Ti2AlMoC2 (P6_3mc): adjusting biaxial strain in the (11-20) plane to reach a chosen density

Goal: find the biaxial strain in the (11-20) plane at which the density of Ti2AlMoC2 (P6_3mc) reaches 5.42 g/cm³, within 0.02 g/cm³. We run PBE calculations in VASP 6.6.1. We can run the calculations only at -3, -2, -1 and 0 %.

Starting point 0 %. Result: 5.39 g/cm³. We know that stretching a crystal usually lowers its density. With the value too low, the next setting is −1 %, and it returns 5.47 g/cm³. Neither −1 % nor 0 % gives a result within the tolerance of the target value, although 5.42 g/cm³ lies between them and the two settings are neighbours. 0 % is closer, at 5.39 g/cm³. Drawing a straight line between the two results, the target falls at about −0.4 %.